Screening crystals that contain antimony by their shear modulus

Our goal is a shear modulus of 29.72 GPa, within 0.70 GPa, and the candidates are 11 crystals that contain antimony. Each is calculated separately with SevenNet-l3i5 using SevenNet 0.13.0. The table below lists, for each candidate, the formation energy obtained in earlier calculations.

| candidate | formation energy (eV/atom) |
|---|---|
| Al4InSb5 (Cm) | -0.159 |
| Al5GaSbAs5 (Pm) | -0.408 |
| B3SbO6 (C2) | -2.150 |
| Al3BSb3As (R3m) | -0.013 |
| Ti6BiSb (P-6m2) | -0.257 |
| Al3BSb2As2 (Pmm2) | -0.080 |
| NaSb3H2O9 (P-1) | -1.239 |
| Al2GaSb2As (Cm) | -0.230 |
| Y2AlFe2Sb (Amm2) | -0.384 |
| Y3Sb2As (Immm) | -1.263 |
| CdSiSb2 (I-42d) | 0.064 |

Among crystals that contain antimony, a higher formation energy has mostly gone together with a lower shear modulus in earlier results, and the search uses this to decide which candidate to try.

The search begins with Al2GaSb2As, which yields 20.56 GPa. The result falls short of the target. We therefore choose NaSb3H2O9, with its lower formation energy of -1.239 eV/atom, and the calculation gives 16.54 GPa. With NaSb3H2O9, the value moved away from the target rather than toward it. This shows that the formation energy is not the only factor, and the search goes on. Being below the target, the result points toward a lower formation energy, so we calculate B3SbO6 (-2.150 eV/atom) and find 30.21 GPa. B3SbO6 meets the target with 30.21 GPa, after three runs in all.